**Tuning the minimum direct gap of Si2GeSnO8 (Immm) by strain along [100] under uniaxial stress**

Using r2SCAN in VASP, we search for the strain along [100] under uniaxial stress that gives Si2GeSnO8 (Immm) a minimum direct gap of 3.49 eV, within 0.02 eV. Only the settings -2, -1, 0, +1 and +2 % were available for the calculations.

The search begins at -1 %, with a result of 3.42 eV.

The result falls short of the target, and one run gives no direction, so the next run is at -2 %. It gives 3.49 eV.

With this result inside the tolerance, we can stop the search.